# Picking a crystal by basal-plane thermal expansion coefficient at 300 K among crystals of space group P6/mmm

The goal is a basal-plane thermal expansion coefficient at 300 K of 10.63 ×10⁻⁶/K, within 0.50 ×10⁻⁶/K. There are 14 crystals of space group P6/mmm to choose from, and each is calculated with PBEsol in VASP 6.6.1 only when needed. From earlier calculations, the shear modulus is already known for each candidate:

```
candidate	shear modulus (GPa)
Ti	64
TaAl2	53
YGa2	59
CaZn5	47
SrGa2	34
LaGa2	57
TiB2	270
InNi	58
CaPt5	84
VB2	257
YZn5	59
YB2	161
LuB2	184
CaHg2	21
```

To pick the next candidate, we use a trend seen in earlier results for crystals of space group P6/mmm: a higher shear modulus mostly comes with a smaller basal-plane thermal expansion coefficient at 300 K.

1. The search begins with LaGa2, whose basal-plane thermal expansion coefficient at 300 K is 12.71 ×10⁻⁶/K.
2. With the value above the target, CaPt5 is chosen for its higher shear modulus of 84 GPa. It yields 7.30 ×10⁻⁶/K.
3. From a linear estimate based on the last two results, the target lies near a shear modulus of 67 GPa. We take Ti (64 GPa) and get 10.70 ×10⁻⁶/K.

This crystal matches the target of 10.63 ×10⁻⁶/K within the tolerance, so it is the one we were looking for.